# Setting the strain normal to the plane of ZnGa2CdCu2S6 (P1) through the biaxial strain in the (001) plane

For ZnGa2CdCu2S6 (P1), we look for the biaxial strain in the (001) plane giving a strain normal to the plane of 1.8 %, accepting results within 0.2 %. The calculations use HSE06 in the unnamed code. Calculations can be carried out only at -2.4, -1.2, +1.2 and +2.4 %, so any answer is restricted to these settings.

Starting at +1.2 % gives a value of -0.8 %. Because a crystal that is stretched in a plane usually gets thinner across it and the current value is too low, the workflow selects -1.2 % as the next setting. It returns 0.8 %. Drawing a straight line through the two most recent points suggests about -2.7 %. The closest setting that can be used is -2.4 %, yielding 1.7 %. This lies within the tolerance, so the search ends.